Tuning the lattice parameter a of Ca2PI (R-3m) through the share of P replaced by As

The question for Ca2PI (R-3m) is this: at which share of P replaced by As does its lattice parameter a come to 4.2765 Å, within 0.0040 Å? Calculations with PBEsol in VASP 6.6.1 will tell us. The only settings at which we can run the calculation are 0, 33.3, 66.7 and 100 %.

Starting at 0 %, we obtain 4.2477 Å.

A value that is too low at an end of the range tells us which way to go, since settings exist on one side only. The next step is 33.3 %, and this run gives 4.2762 Å. The result therefore lies close enough to the target of 4.2765 Å, and we stop after two runs.